Minimum direct gap of LiCl (rock salt) as a function of biaxial strain in the (001) plane

At which biaxial strain in the (001) plane does the minimum direct gap of LiCl (rock salt) reach 6.45 eV, within 0.01 eV? Calculations with WC in Elk answer this. All structures had been relaxed with PBEsol first. That is a different method from the one used here. The choice of setting is limited to -2, -1, 0, +1 and +2 %.

Start at −1 %. The result is 6.40 eV. This is too low. One run does not show which way to go. So a second run is made at +1 %. It gives 6.25 eV. From the last two runs, a straight line puts the target at about −1.7 %. The nearest setting is −2 %. There we get 6.45 eV. This is within the tolerance. The search ends.